My goal was a volume per atom of 12.1 Å³ for HfTi3O8 (Cmmm), within 0.1 Å³, by adjusting the biaxial strain in the (010) plane. I did the calculations in UPET at the PET-OMat-S level. I can't choose the setting freely. The runs can be done at 0, +1.5, +3 and +4.5 % and at no other values.

Starting at +3 %, I got a value of 11.8 Å³. The value so far was too low. Since stretching a crystal usually gives it more volume, I knew which side to go to, and the next run at +4.5 % gave 12.1 Å³. That falls within the tolerance, so I did not need further runs. It took two runs in all.